Among 12 crystals that contain niobium, a crystal with an elastic constant C11 of 265.2 GPa within 10.0 GPa is sought. The candidates are calculated one after another with PET-OMat-S in UPET 0.3.1.

For each candidate, the mean nearest-neighbour distance obtained in earlier calculations is given in the table below.

```
candidate,structure,mean nearest-neighbour distance (Å)
NbVCN,P3m1,2.148
TiNbCo4,F-43m,2.491
NbCu,R-3m,2.781
TiTaNb2,P4mm,2.849
TiNb2CN2,P-6m2,2.215
HfTaNb4N6,P3m1,2.208
Nb2SiC,R-3m,2.340
TaNbNi6,P4/mmm,2.594
Ta3Nb5N8,P3m1,2.237
TaNbAl10,P312,2.814
NbSi5C6,P3m1,1.918
TaNbCo9W,R3m,2.491
```

The choice of candidates was guided by earlier results for crystals that contain niobium, according to which those with a larger mean nearest-neighbour distance mostly show a lower elastic constant C11.

1. Calculation of NbSi5C6 as the first candidate yields 408.6 GPa.
2. This result is too high, so a crystal with a larger mean nearest-neighbour distance is taken next: HfTaNb4N6, with a mean nearest-neighbour distance of 2.208 Å. It gives 369.8 GPa.
3. To lower the result, a crystal with a larger mean nearest-neighbour distance is selected: TiNbCo4 (2.491 Å). Its calculation yields 310.8 GPa.
4. A straight line through the last two results places the target at a mean nearest-neighbour distance of about 2.710 Å. Of the remaining candidates, NbCu comes nearest (2.781 Å) and gives 156.0 GPa.
5. The last two results, joined by a straight line, indicate a mean nearest-neighbour distance of approximately 2.576 Å. The candidate closest to this, TaNbNi6 (2.594 Å), gives 266.9 GPa.

At 266.9 GPa, TaNbNi6 lies within the tolerance, and five runs were required to find it.